Using r2SCAN in VASP, we looked for the thickness of a film with (001) faces at which the work function of Y (fcc) comes to 2.661 eV, allowing a deviation of 0.006 eV. The available runs are restricted to 5, 10, 14.9 and 19.9 Å, and intermediate settings were not computed.

At 19.9 Å, the starting point, the result is 2.693 eV. With the first run at an extreme setting giving too high a value, there was only one way to go, and 10 Å was run next, giving 2.664 eV. This lies within the tolerance around the target of 2.661 eV, so the search ends after two runs.